### Reaching a chosen minimum direct gap in MgHgH3F (Amm2) by adjusting the pressure

For MgHgH3F (Amm2), the pressure giving a minimum direct gap of 1.591 eV within 0.020 eV is sought through GLLB-SC calculations in GPAW. Before the present calculations, each structure was relaxed with PBEsol. The accessible settings are limited to 0, 2, 4 and 8 GPa.

The first run, at 0 GPa, gives 1.477 eV. With the first run at an extreme setting falling short of the target, the search continues only toward the remaining side. At 2 GPa, the value is 1.589 eV. Agreement with the target of 1.591 eV is within the tolerance, which concludes the search after two runs.